We look for the biaxial strain in the (010) plane that brings the mean nearest-neighbour distance of Zr2ZnNiGe2 (Immm) to 2.5636 Å within 0.0020 Å, using PET-MAD-S 1.6 in UPET. The set of possible settings consists of -2.4, -1.6, -0.8 and 0 % and nothing in between.

The search begins at 0 %, which gives 2.6138 Å. The current result is too high. We use the fact that stretching a crystal usually moves its atoms apart and choose -1.6 % as the next setting. This run gives 2.5826 Å.

The last two runs, joined by a straight line, reach the target near -2.57 %. The run at -2.4 %, the nearest setting, returns 2.5650 Å. That is close enough to the target 2.5636 Å, and the search ends. It takes three runs in total.